Screening crystals of two elements for a target longitudinal speed of sound

The question is which of 14 crystals of two elements has a longitudinal speed of sound of 6.140 km/s, within 0.200 km/s. I answer it by calculating the candidates one after another with PET-MAD-S 1.6 in UPET 0.3.1. Before choosing, I collected the volume per atom of each candidate from earlier calculations, as shown in the following table.

<table>
<tr><th>candidate</th><th>structure</th><th>volume per atom (Å³)</th></tr>
<tr><td>Ta2Mo</td><td>Fmmm</td><td>17.22</td></tr>
<tr><td>Zn2C</td><td>antifluorite</td><td>11.26</td></tr>
<tr><td>VMo3</td><td>Immm</td><td>15.07</td></tr>
<tr><td>AgS</td><td>zinc blende</td><td>22.51</td></tr>
<tr><td>Au3Sn</td><td>Imm2</td><td>19.38</td></tr>
<tr><td>Th3Y</td><td>Cu3Au type</td><td>31.79</td></tr>
<tr><td>SiGe</td><td>NiAs type</td><td>17.74</td></tr>
<tr><td>SiGe</td><td>wurtzite</td><td>21.41</td></tr>
<tr><td>RuP2</td><td>Pnnm</td><td>14.64</td></tr>
<tr><td>Al2O3</td><td>R-3c</td><td>8.51</td></tr>
<tr><td>Ge9C</td><td>Cm</td><td>20.28</td></tr>
<tr><td>RuS2</td><td>Pa-3</td><td>14.99</td></tr>
<tr><td>HgSe</td><td>wurtzite</td><td>29.81</td></tr>
<tr><td>MoH2</td><td>fluorite</td><td>7.07</td></tr>
</table>

Among crystals of two elements, earlier results show that a larger volume per atom mostly goes with a lower longitudinal speed of sound. I let this guide which candidate to try.

The first candidate is Th3Y, with a longitudinal speed of sound of 2.627 km/s. The value is too low. So the next pick is Ge9C, whose volume per atom is smaller, at 20.28 Å³. It gives 5.089 km/s. Drawing a straight line through the two latest results suggests a volume per atom of roughly 15.37 Å³. The closest remaining crystal is VMo3, at 15.07 Å³, which yields 5.755 km/s. A straight line through the last two results puts the target at a volume per atom of about 12.06 Å³. Of the remaining candidates, Zn2C comes nearest (11.26 Å³), and it gives 5.945 km/s. This crystal meets the target of 6.140 km/s, and I stopped the search here.